The task is to determine the pressure that brings the electronic permittivity of Y2InN3 (P-3m1) to 9.13 ± 0.01, by calculations with PBEsol in the unnamed code. Calculations are available only at 0, 5, 10 and 15 GPa.

The search begins at 10 GPa, which gives 9.05.

A second point is needed, as the first is too low and says nothing about the trend. At 5 GPa the value is 9.09.

A straight line through the last two runs reaches the target at about 0.0 GPa. The nearest available setting is 0 GPa, which gives 9.15.

The search ends without a match. Settings 0 GPa and 5 GPa are neighbours, and their results bracket the target of 9.13. Neither is within the tolerance. The nearest result is 9.15, from 0 GPa. Linear interpolation places the target at about 1.7 GPa.